Using VASP with TPSS, we locate the pressure at which Cs2PbO3 (Cmc2_1) reaches a lattice parameter c of 6.092 Å to within 0.009 Å. The available settings are limited to 0, 1, 2 and 4 GPa.

A first run at 4 GPa gives a value of 6.008 Å. We know that pressure usually shortens the lattice parameters. As the present value is too low, the search continues with 2 GPa and obtains 6.088 Å. This lies within the tolerance of the target, and the search ends here.